Picking from crystals of space group I-42m the crystal closest to a target maximum zone-centre phonon frequency without LO shift

Which of these 12 crystals of space group I-42m has a maximum zone-centre phonon frequency without LO shift of 356.33 cm⁻¹, within 10.00 cm⁻¹? We find out by calculating one candidate after another with PBEsol in GPAW.

Earlier calculations give the mean nearest-neighbour distance for each candidate, as follows.

\begin{tabular}{lr}
\hline
candidate & mean nearest-neighbour distance (Å) \\
\hline
Mg2ScCuS4 & 2.3620 \\
LiAlCd2Te4 & 2.6835 \\
Si7Sn & 2.3803 \\
KAg2SbTe4 & 2.8355 \\
Na2CdSiS4 & 2.3335 \\
Li3PS4 & 2.2005 \\
Si3Ge4Sn & 2.4313 \\
Al4SbAs2P & 2.4362 \\
In4AsP3 & 2.5521 \\
MgGa2Se4 & 2.4598 \\
CdCu2SiTe4 & 2.5768 \\
Ga2CdSnAs4 & 2.5173 \\
\hline
\end{tabular}

Earlier results on crystals of space group I-42m link the two properties. Where the mean nearest-neighbour distance is larger, the maximum zone-centre phonon frequency without LO shift is mostly lower, and this guides which candidate to try.

We start with Si7Sn, which gives 499.83 cm⁻¹. Since that is too high, we pick a crystal with a larger mean nearest-neighbour distance, namely CdCu2SiTe4 at 2.5768 Å. It gives 351.67 cm⁻¹. So this is the crystal we were looking for.